We vary the pressure for Nb6PbS16 (Amm2). The goal is a lattice parameter a of 4.677 Å, within 0.005 Å. The calculations use r2SCAN in the unnamed code. Settings in between cannot be run. The allowed settings are 0, 1, 2 and 4 GPa.

We start at 0 GPa. The result is 4.730 Å. So far the result is too high. Since pressure usually shortens the lattice parameters, we move to 2 GPa. The result is 4.674 Å. This value is close enough to the target. No further runs are needed.